The target was a density of 4.64 g/cm³, with a tolerance of 0.10 g/cm³, and the candidates were 12 crystals that contain oxygen. Each run used SevenNet-l3i5 in SevenNet and covered a single candidate.

The known mean atomic mass of each candidate is given below.

\begin{tabular}{lr}
\hline
candidate & mean atomic mass (u) \\
\hline
Ga2O3 (R-3c) & 37.5 \\
Ba2TiPbO6 (Fm-3m) & 62.6 \\
SnO2 (I4\_1/amd) & 50.2 \\
BaSrZr2O6 (R3m) & 50.3 \\
La2LuScO6 (P-6m2) & 59.4 \\
MgSb2O6 (P4\_2/mnm) & 40.4 \\
LuAlSi2O7 (C2/c) & 33.6 \\
La2V2O9 (C2/m) & 40.3 \\
Ag6AsPO8 (P23) & 55.1 \\
Li5TaO5 (C2/m) & 26.9 \\
AgPbOF (P4/nmm) & 87.5 \\
LaSc2BO6 (R32) & 33.6 \\
\hline
\end{tabular}

Earlier data on crystals that contain oxygen showed a higher mean atomic mass mostly paired with a higher density. The next candidate was chosen with this in mind.

1. A first run was made for MgSb2O6, giving 5.76 g/cm³.
2. The last value exceeded the target, so Li5TaO5, with its lower mean atomic mass of 26.9 u, was calculated next, giving 4.44 g/cm³.
3. Since the value was below the target, the search moved to a higher mean atomic mass with LaSc2BO6, at 33.6 u, which gave 4.59 g/cm³.

The result was within the tolerance of the target, which identified this crystal as the one sought.